### The density of crystals of space group P-6m2 that contain boron: locating a match

We look for a crystal with a density of 2.089 g/cm³ within 0.300 g/cm³ among 13 crystals of space group P-6m2 that contain boron. Each candidate gets its own PBE calculation in the unnamed plane-wave code.

The mean atomic mass is known beforehand for every candidate, as the table shows.

```
candidate   mean atomic mass (u)
PbB2                       76.27
LiB2                        9.52
Ru5B3                      67.22
Nb3B5                      41.60
B2C3                       11.53
NaLiB2                     12.89
Ti2OsB2                    61.52
TlBTe2                    117.60
PdB3                       34.71
Ru3B5                      44.66
B                          10.81
Zr7B                       81.17
ScBe4Al2B3                 16.74
```

Earlier results for crystals of space group P-6m2 that contain boron show that those with a higher mean atomic mass mostly have a higher density. We use this to guide the choice.

The search begins with B2C3 and obtains 1.601 g/cm³. Too low, so we turn to a higher mean atomic mass and pick ScBe4Al2B3 (16.74 u). The result is 2.169 g/cm³. This meets the target 2.089 g/cm³, so this crystal is the one we look for. The search ends after two runs.